Search over strain along [100] under uniaxial stress for a set band gap in Mg2SeS (P-4m2)

Runs with LDA in FLEUR MaX-R8.1 are used to pin down the strain along [100] under uniaxial stress at which the band gap of Mg2SeS (P-4m2) equals 2.564 eV, to within 0.006 eV. The crystal structures had been relaxed beforehand with HSE06. Runs can only be done at -3, -2, -1 and 0 %. Nothing in between is available.

Starting at 0 %, the result is 2.599 eV.

Value too high on the first run, at the limit of the range. With only one side left to try, −1 % is the obvious next step. It returns 2.565 eV.

That is within the tolerance of the target, so the search stops here after two runs.